At which biaxial strain in the (001) plane does the density of NbGa3 (I4/mmm) come to 8.068 g/cm³, within 0.020 g/cm³? PBEsol calculations in GPAW were used to find out. No runs could be made outside the settings -1.5, -0.75, 0, +0.75 and +1.5 %.

At +1.5 %, the initial run yielded 7.891 g/cm³. Because stretching a crystal usually lowers its density, and because the value so far was too low, the search continued with 0 %. This run gave 8.077 g/cm³. This satisfied the target value, 8.068 g/cm³, within the tolerance. The search was stopped after two runs. For reference, interpolating between the runs gave about +0.073 % for exactly 8.068 g/cm³.